The aim was to find the strain along [100] under uniaxial stress at which the volume per atom of SiGe (Imm2) reached 21.310 Å³, within 0.020 Å³. This was done with Tersoff calculations in LAMMPS 22 Jul 2025. Runs were possible at -1.6, -0.8, 0, +0.8 and +1.6 % and at no intermediate or further settings.

The search began at 0 %, which gave 21.273 Å³. Because stretching a crystal usually gives it more volume, and the value obtained so far was too low, the appropriate next setting was +0.8 %. It gave 21.368 Å³. Although the target of 21.310 Å³ fell between the results for the neighbouring settings 0 % and +0.8 %, both missed it by more than the tolerance. The best of them was 0 %, which gave 21.273 Å³. A linear estimate put the target at about +0.31 %.